I wanted to find the strain along [0001] under uniaxial stress at which GaInN2 (R3m) has a volume per atom of 14.105 Å³ (tolerance 0.020 Å³), so I ran UPET 0.3.1 with PET-OMat-S at several settings. I can't choose the setting freely. The runs can be done at 0, +1.2, +2.4 and +3.6 % and at no other values.

At 0 %, the first result was 13.911 Å³.

The last result was too low, and since stretching a crystal usually gives it more volume, +1.2 % was the sensible next setting. That run gave 14.007 Å³.

A linear estimate from the two latest runs gives about +2.4 %. The nearest available setting is +2.4 %, and there the result was 14.108 Å³.

This meets the target of 14.105 Å³ within the tolerance, and I ended the search after three runs.